This page records a search for the share of In replaced by Al that brings the lattice parameter a of ScInN2 (C2/m) to 16.170 Å (tolerance 0.050 Å), using r2SCAN in VASP. The only settings available for runs are 0, 33.3, 66.7 and 100 %.

I started at 100 %, which gives 15.779 Å. The next run uses 66.7 % and gives 16.176 Å. I chose it because the first run, made at the extreme setting, gave a result that was too low, so only settings on one side were left. That is close enough to 16.170 Å, so I ended the search here. An interpolation between the runs puts exactly 16.170 Å at about 67.2 %.